For ZnSe (wurtzite), which pressure gives an isotopically pure lattice thermal conductivity at 300 K of 14.57 W/(m K), to within 0.10 W/(m K)? Calculations with PET-OMat-S, run in UPET, will tell us. The set of available settings is limited to 0, 0.5, 1 and 2 GPa.

We start at 0 GPa, which gives 14.31 W/(m K).

At the extreme setting the value is too low. With no setting further out to try, the search has to continue on the opposite side, and 0.5 GPa is the next candidate. Its result is 14.96 W/(m K). Neither 0 GPa nor 0.5 GPa gives a result within the tolerance, even though the target of 14.57 W/(m K) lies between them and they are adjacent settings. The closest result is that of 0 GPa, namely 14.31 W/(m K), and a linear estimate places the target at about 0.20 GPa.